The task is to find, among 12 crystals of space group Fm-3m, one with a shear modulus of 16.63 GPa to within 4.00 GPa. Candidates are calculated one by one with PBE in Quantum ESPRESSO.

Values of the volume per atom from earlier calculations are given for each candidate in the table below.

```
candidate,volume per atom (Å³)
K2LiAlF6,12.70
TiNiF6,14.72
ZrNiF6,16.45
Li3Bi,18.93
ZrZn3,16.34
NbVIr6,14.58
HfNiF6,16.34
K2AlAgCl6,26.09
Cs2NaCrF6,17.26
Rb2SiF6,17.91
Tl2SiF6,18.11
Na2NbSbO6,12.45
```

Earlier results for crystals of space group Fm-3m show that those with a larger volume per atom mostly have a lower shear modulus. This guides the choice of candidate.

The first calculation, for Tl2SiF6, yields 4.80 GPa.

The value lies below the target, so Cs2NaCrF6, whose volume per atom of 17.26 Å³ is smaller, is calculated next, giving 16.71 GPa.

Cs2NaCrF6 meets the target with 16.71 GPa, after two runs.